For ZrCdO3 (R3c), we look for the biaxial strain in the (10-10) plane at which the density comes to 6.48 g/cm³, within 0.01 g/cm³. Each run is a calculation with PBEsol in VASP. Calculations are available only at the following settings: -0.5, 0, +0.5 and +1 %.

Our starting point is +0.5 %, which gives 6.44 g/cm³. The value so far is too low. Since stretching a crystal usually lowers its density, the next setting should lie on the side this indicates, so we try -0.5 %. It gives 6.51 g/cm³. Taking the last two runs and joining them with a straight line, we expect the target at roughly -0.07 %. The closest available setting, 0 %, gives 6.48 g/cm³. That is close enough to 6.48 g/cm³, and the search stops after three runs.

To summarize, the table that follows gives each run in turn, in the order in which they were made.

| strain (%) | density (g/cm³) |
|---|---|
| 0.5 | 6.44 |
| -0.5 | 6.51 |
| 0 | 6.48 |